## The minimum direct gap across crystals of two elements and how to hit a target

Which of 10 crystals of two elements has a minimum direct gap of 1.841 eV, within 0.200 eV? We calculate the minimum direct gap for one candidate at a time with B3LYP in the unnamed code. Before these calculations, all structures were relaxed with PBE.

For guidance, the table below gives the known mean atomic mass of every candidate.

```
candidate            mean atomic mass (u)
AlN (wurtzite)                         20
SnO2 (P4_2/mnm)                        50
GeO2 (P4_2/mnm)                        35
FeAs2 (Pnnm)                           69
Na2O (antifluorite)                    21
CeO2 (rutile)                          57
SiC (zinc blende)                      20
InN (wurtzite)                         64
SnO2 (P4_2/nmc)                        50
OsAs2 (Pnnm)                          113
```

Among crystals of two elements, earlier results indicate that the mean atomic mass and the minimum direct gap tend to move in opposite directions. This is used to guide the choice.

Our first calculation, for CeO2, yields 4.061 eV. Since the result is above the target, the next candidate should have a higher mean atomic mass. We pick OsAs2 (113 u), which gives 1.959 eV. It therefore matches the target of 1.841 eV, and the search is complete.